Which of 12 crystals of three elements has a volume per atom of 22.0 Å³, to within 1.0 Å³? To answer this, the volume per atom is calculated for individual candidates in turn, using PBE in VASP.

The mean atomic masses of the candidates are known beforehand and are tabulated below.

```
candidate,mean atomic mass (u)
Zr2TeSe (P-6m2),97.3
AlRuN (C2/m),47.4
ZnBe4Se (F-43m),30.1
SnPb3Se4 (Cmmm),132.0
MgGe5N (Amm2),57.4
RuBrCl4 (P-43m),53.8
Al3NiPd2 (P-3m1),58.7
In3Mo3Te (R-3m),108.6
Ba5HfO2 (P-3m1),112.1
ScAl3As4 (Pm-3m),53.2
Be2SbCl (Cmmm),43.8
KTmI4 (P4/mmm),119.3
```

For crystals of three elements, earlier results indicate that the volume per atom is mostly larger where the mean atomic mass is higher. This trend is used to select the next candidate.

Starting with Be2SbCl, the calculation yields a volume per atom of 20.3 Å³. To raise the result, the next crystal has a higher mean atomic mass: AlRuN, at 47.4 u. Its calculation gives 10.9 Å³. The value for AlRuN departs from the target in the direction opposite to that expected. Factors other than the mean atomic mass are therefore involved. The search is continued. With the result too low, a candidate with a higher mean atomic mass is selected, namely Al3NiPd2 at 58.7 u. It yields 13.8 Å³. From a straight line through the previous two results, the target should lie at a mean atomic mass of about 90.7 u. The nearest remaining crystal, Zr2TeSe at 97.3 u, gives 22.0 Å³. The crystal sought has thus been found after four runs.